Which biaxial strain in the (0001) plane gives Ti2Si3C5 (R3m) the wanted mean nearest-neighbour distance

At which biaxial strain in the (0001) plane does the mean nearest-neighbour distance of Ti2Si3C5 (R3m) reach 1.942 Å, within 0.001 Å? We answer this with PBE calculations in VASP. Runs are restricted to -1.5, 0, +1.5 and +3 %, and no other settings can be requested.

The first run, at +3 %, gives 1.948 Å.
So far the result is too high. It is known that stretching a crystal usually moves its atoms apart, so +1.5 % is the next setting to try. It gives 1.942 Å.
This matches the target of 1.942 Å within tolerance. The search stops after two runs.